**Search among films with (101) faces by electron affinity**

Which of 11 films with (101) faces has an electron affinity of 4.6 eV, within 0.2 eV, is determined by calculating the electron affinity for one candidate at a time with PBE in VASP. Earlier calculations give the band gap of every candidate, as listed in the following table.

\begin{tabular}{lrrr}
\hline
candidate & crystal structure & film & band gap (eV) \\
\hline
TlSe(101) & I4/mcm & 5.4 Å & 0.86 \\
MgZnO2(101) & I4\_1/amd & 7.7 Å & 1.40 \\
CaCdF4(101) & P4/mmm & 9.5 Å & 4.15 \\
InTe(101) & I4/mcm & 11.1 Å & 0.48 \\
CO2(101) & P4\_12\_12 & 9.9 Å & 4.68 \\
Bi2SO2(101) & I4/mmm & 11.1 Å & 1.71 \\
HfO2(101) & P4\_2/nmc & 11.9 Å & 4.23 \\
Li4WO4(101) & I4/m & 5.9 Å & 1.41 \\
SnO2(101) & rutile & 10.8 Å & 0.61 \\
PtS(101) & P4\_2/mmc & 18.3 Å & 0.36 \\
Cu2GeO4(101) & I-42m & 4.1 Å & 0.17 \\
\hline
\end{tabular}

Earlier results for films with (101) faces show that those with a larger band gap mostly have a smaller electron affinity. For films with (101) faces, this is used to guide the choice.

1. A value of 6.8 eV is calculated for the first candidate, Cu2GeO4(101).
2. A larger band gap is sought because the last value is too high. The candidate Bi2SO2(101) (1.71 eV) is taken and gives 3.1 eV.
3. A linear estimate from the last two results places the target at a band gap near 1.09 eV. The closest remaining candidate is TlSe(101), at 0.86 eV, which yields 4.5 eV.

The crystal sought is thereby found, and no further candidates are examined.